For Cu2AgAu (Pmm2), I searched for the biaxial strain in the (001) plane that gives a density of 12.08 g/cm³ within 0.01 g/cm³, using PET-MAD-S 1.6 in UPET. Only -1, -0.5, 0, +0.5 and +1 % can be run, and nothing in between.

A first run at 0 % yields 12.18 g/cm³. The last value is too high, and stretching a crystal usually lowers its density. The next setting is therefore +1 %, with a result of 12.08 g/cm³. That is close enough to 12.08 g/cm³ to be within the tolerance, so no further runs are needed.